Here is the question. At which biaxial strain in the (001) plane does the maximum zone-centre phonon frequency without LO shift of NaMgAs (P4/nmm) reach 297 cm⁻¹, within 1 cm⁻¹? We answer it with PBE calculations in VASP. There are runs at -2.4, -1.2, 0, +1.2 and +2.4 %. Those are the only settings we can use.

First try: 0 %. That gives 304 cm⁻¹.

That is too high. One run does not tell us which way to go, so we try +2.4 %. It gives 291 cm⁻¹.

From a straight line through the last two runs, the target sits at roughly +1.3 %. Running at +1.2 %, the closest option, gives 297 cm⁻¹.

So +1.2 % is our answer. Its value of 297 cm⁻¹ lies within the tolerance. That took three runs.